We want to find the biaxial strain in the (0001) plane at which NaRhO2 (R-3m) has a strain normal to the plane of 1.6 %, with a tolerance of 0.3 %. To do this, we run PBEsol calculations in GPAW 26.7.0 at several settings. Only a fixed set of settings is available for the runs, namely -3, -1.5, +1.5 and +3 %.

We begin at +3 % and obtain -2.6 %.
The result so far is too low. Since a crystal that is stretched in a plane usually gets thinner across it, the next setting should lie on the side that corrects this, so we ran -1.5 %, which gave 1.4 %.
The value is within the tolerance, which completes the search after two runs.